Screening films that contain bismuth for a target electron affinity

Among 13 films that contain bismuth, we search for one with an electron affinity of 3.269 eV, within 0.040 eV. Candidates are calculated one at a time with PBEsol in GPAW 26.7.0. The crystal structures were relaxed beforehand with PBE.

From earlier calculations, the candidates have the following band gaps.

```
candidate         crystal structure                     film  band gap (eV)
NaBiSeS(11-20)                  R3m                    8.3 Å           1.69
Bi2SO2(101)                  I4/mmm                   11.1 Å           1.63
Bi2SbAs(11-20)                    –   9 Å, As at the surface           0.23
ZnHgBiBr(11-20)                P3m1                    7.0 Å           0.65
BiSb(11-20)                       –   9 Å, Sb at the surface           0.19
Ga2BiP(11-20)                   R3m                    8.4 Å           0.66
TlBiSe2(11-20)                 R-3m                    8.6 Å           1.11
Bi2SeO2(101)                 I4/mmm                    3.7 Å           1.56
NaBiSe2(001)                  Fd-3m                   15.1 Å           1.31
NaBiF4(11-20)                  R-3m                    6.2 Å           3.73
Ga5Bi2Sb3(110)                    –  11 Å, Bi at the surface           0.29
AlGaBiSb(11-20)                 R3m                    9.0 Å           0.57
Ga4BiSbP2(11-20)                  –   8 Å, Bi at the surface           1.00
```

For films that contain bismuth, earlier results show that a larger band gap mostly goes with a smaller electron affinity, and the choice of candidates follows this.

AlGaBiSb(11-20) comes first and gives 3.916 eV.

Since the value exceeds the target, NaBiSeS(11-20) follows, with a larger band gap (1.69 eV) and a result of 3.210 eV.

Linear estimation from the last two results suggests a band gap near 1.60 eV. Among the remaining crystals, Bi2SO2(101) with 1.63 eV is closest and gives 3.243 eV.

The result meets the target of 3.269 eV within tolerance, and the search ends with this crystal after three runs.